Crystals that contain aluminium: selection of a candidate by formation energy

Calculations with PET-MAD-S 1.6, performed in UPET for one candidate at a time, are used to find which of 14 crystals that contain aluminium has a formation energy of -0.57 eV/atom to within 0.05 eV/atom. The mean nearest-neighbour distance of each candidate is known from earlier calculations and is listed below.

\begin{tabular}{lrr}
\hline
candidate & structure & mean nearest-neighbour distance (Å) \\
\hline
Al2GaSbAs2 & P3m1 & 2.49 \\
AlCuAg2 & I-4m2 & 2.76 \\
Al2GaCl9 & P-3m1 & 2.33 \\
Al2In3P5 & R3m & 2.44 \\
AlCu & P-1 & 2.45 \\
AlGaSe2 & I4/mcm & 2.58 \\
AlTlCu2SeS3 & P1 & 2.34 \\
AlWB & Cmcm & 2.16 \\
Sc3AlIn2N6 & P3m1 & 2.06 \\
Al3Ga2As2P3 & Imm2 & 2.38 \\
Mg14AlSb & P-6m2 & 3.12 \\
AlGaIn3Sb4As & Cm & 2.65 \\
LiAlS2 & P3m1 & 2.23 \\
YScAlN3 & C2/c & 2.13 \\
\hline
\end{tabular}

Since earlier results for crystals that contain aluminium show a higher formation energy mostly where the mean nearest-neighbour distance is larger, the candidates are chosen with this in view. For AlCuAg2, the first candidate, the formation energy comes out as -0.01 eV/atom. As the result exceeds the target, the next candidate should have a smaller mean nearest-neighbour distance. AlCu, at 2.45 Å, is chosen and yields -0.23 eV/atom. Since the result is too high, the search moves to a smaller mean nearest-neighbour distance. The candidate LiAlS2, whose mean nearest-neighbour distance is 2.23 Å, gives -1.34 eV/atom. A linear estimate from the two latest results gives a mean nearest-neighbour distance of approximately 2.38 Å. Of the candidates not yet calculated, Al3Ga2As2P3 lies nearest at 2.38 Å, and it yields -0.60 eV/atom. It is thus the crystal that was sought, and the search ends here.